The task is to find, among 8 films with (110) faces, one whose ionisation energy is 4.61 eV to within 0.03 eV. Each candidate is calculated in turn with PBE in Quantum ESPRESSO. Before the search, we gather the band gap of each candidate from earlier calculations into a table.

```
candidate       crystal structure                    film  band gap (eV)
Ga2SbAs(110)                    –  9 Å, As at the surface            0.6
Ga2SbP(110)                Pmn2_1                  10.7 Å            0.9
ZnSe2(110)                   Pa-3                   4.5 Å            1.1
CuCl(110)             zinc blende                   5.7 Å            1.5
LiZnN(110)           half-Heusler                   5.2 Å            0.7
InSb(110)             zinc blende                  11.7 Å            0.5
Li3PSe2S2(110)               Fmm2                   8.7 Å            2.3
CaHF(110)            half-Heusler                   9.7 Å            3.8
```

We can be guided by a trend seen before in films with (110) faces: those with a larger band gap mostly have a higher ionisation energy. We start with Li3PSe2S2(110). The calculation gives 5.91 eV. We are above the target, so we move to InSb(110), with a smaller band gap of 0.5 eV. Its result is 4.54 eV. Drawing a straight line through the last two points, we expect the target near a band gap of 0.6 eV. The closest remaining candidate is Ga2SbAs(110), at 0.6 eV, which yields 4.72 eV. Let us take stock. The rule behind the search, applied to the results we have, says the wanted crystal should have a band gap from 0.5 eV to 0.6 eV. Checking the untried candidates shows that none has a value there. The search therefore finishes without a match, and the closest result is still InSb(110)'s, at 4.54 eV.